### Searching crystals that contain arsenic for a set longitudinal speed of sound

Of 16 crystals that contain arsenic, we looked for one with a longitudinal speed of sound of 4.6 km/s to within 0.1 km/s, calculating the longitudinal speed of sound with PET-MAD-S 1.6 in UPET for one candidate at a time.

The known mean atomic mass of all candidates is given below.

| candidate | structure | mean atomic mass (u) |
|---|---|---|
| MoSiAs | P4/nmm | 66.3 |
| ScAlAs2 | P3m1 | 55.4 |
| Al2Ga2SbAs3 | R3m | 67.5 |
| Al2Ga2B3As7 | I-4m2 | 53.6 |
| AlIn4Sb2As3 | Cm | 95.5 |
| AlIn5As2P4 | P3m1 | 72.9 |
| GaInBiAs | Pmm2 | 117.1 |
| BeHgSn2As4 | I-4 | 93.3 |
| Al6SbAs3P2 | P3m1 | 47.5 |
| GaIn6As7 | R3m | 91.6 |
| Ta4As3P | C2 | 122.4 |
| ZnSnSbAs | I2_12_12_1 | 95.2 |
| YSc2As3 | P4/mmm | 67.3 |
| In2AsP | R3m | 83.9 |
| Al5Sb3As2 | R3m | 65.0 |
| Na2AgAs | Cmcm | 57.2 |

The choice was guided by earlier results for crystals that contain arsenic: a higher mean atomic mass mostly went with a lower longitudinal speed of sound.

First, GaIn6As7 was calculated and gave 4.1 km/s. The result was below the target, so In2AsP came next, at a lower mean atomic mass of 83.9 u. It gave 4.3 km/s. A linear estimate from the last two results gave a mean atomic mass of about 72.4 u. The closest remaining candidate was AlIn5As2P4 (72.9 u), which gave 4.6 km/s. That matched the target of 4.6 km/s, so the search stopped after three runs.